This memo describes a search among 10 crystals of space group Fd-3m that contain oxygen for a crystal whose mean nearest-neighbour distance is 1.8032 Å, within 0.0200 Å. Each candidate is calculated in turn with PET-MAD-S 1.6+D3(BJ) in UPET 0.3.1. Below is a table of the candidates and their known mean atomic mass.

| candidate | mean atomic mass (u) |
|---|---|
| AgSbO3 | 56 |
| TaAgO3 | 67 |
| VAgO3 | 41 |
| La2Ti2O7 | 44 |
| GeO2 | 35 |
| TiO2 | 27 |
| La2Sn2O7 | 57 |
| AgPO3 | 37 |
| SnO2 | 50 |
| SiO2 | 20 |

In earlier results for crystals of space group Fd-3m that contain oxygen, the mean atomic mass and the mean nearest-neighbour distance mostly rise together, so that a higher mean atomic mass tends to mean a larger mean nearest-neighbour distance. The candidates are picked with this in mind.

1. Starting with SnO2, the calculated mean nearest-neighbour distance is 1.9036 Å.
2. Since the value is too high, the next choice is La2Ti2O7, with a lower mean atomic mass of 44 u. The result is 2.0582 Å.
3. Contrary to the rule of thumb, La2Ti2O7 moved the result further from the target. This shows that the mean atomic mass is not all that matters. We continue. Since the value is too high, the next choice is TiO2, with a lower mean atomic mass of 27 u. The result is 1.8029 Å.

This crystal meets the requirement, and the search ends here.